Sought: the share of Se replaced by Te that gives ZrHfSe2S2 (single layer) a lattice parameter a of 3.730 Å ± 0.004 Å. Method: PBE. Program: CP2K 2026.2. Calculations are available only at 0, 25, 50, 75 and 100 %.

Run 1: 50 %, result 3.774 Å.

This is too high. The direction of the dependence is not yet known, so a second run is made at 100 %. It gives 3.809 Å.

Since the result moved away from the target, the search turns to the other side, 0 %, giving 3.727 Å.

This satisfies the tolerance for the target value 3.730 Å, and the search ends after three runs.